Adjusting the biaxial strain in the (001) plane to set the density of CoPd3Si4 (Pm)

To determine at which biaxial strain in the (001) plane the density of CoPd3Si4 (Pm) comes to 7.14 g/cm³ (within 0.02 g/cm³), we performed a series of PET-MAD-S 1.6 calculations with UPET. Runs can be carried out only at -2.4, -1.2, 0, +1.2 and +2.4 %, with no intermediate settings.

At 0 %, the initial run returns 7.33 g/cm³. With the current value too high, the choice of the next setting follows from the fact that stretching a crystal usually lowers its density. Accordingly, +1.2 % is calculated next and yields 7.23 g/cm³.

From a straight line through the last two points, the target should lie at roughly +2.3 %. The run at +2.4 %, the nearest setting available, yields 7.14 g/cm³. This value is within the tolerance, so the search ends after three runs.